# Searching crystals of space group P1 for a chosen formation energy

To find a crystal with a formation energy of -1.066 eV/atom, within 0.040 eV/atom, among 8 crystals of space group P1, we calculate the formation energy of the candidates one by one, with PBEsol in VASP.

Earlier calculations give the volume per atom of each candidate, as listed below.

```
candidate     volume per atom (Å³)
GeSnSeS3                    26.311
ZrTi3O8                     10.161
Mg3ZnSi4N8                  10.560
Mg3ZnSi4As8                 22.970
Ga2In6Te6SeS                26.664
Y2AlGa3N6                   12.907
Mg3ZnSi4P8                  20.317
Zn2Pb2SbAsP2                26.218
```

Among crystals of space group P1, a larger volume per atom has mostly gone with a higher formation energy in earlier results. We use this to decide which candidate to try. Our first choice is Ga2In6Te6SeS. The result is -0.289 eV/atom. We are above the target, so we move to a smaller volume per atom and take Mg3ZnSi4P8 (20.317 Å³). The result is -0.377 eV/atom. Since the value is too high, we pick a candidate with a smaller volume per atom. That is Y2AlGa3N6, at 12.907 Å³, which yields -1.081 eV/atom. With this crystal the target of -1.066 eV/atom is met, and the search ends after three runs.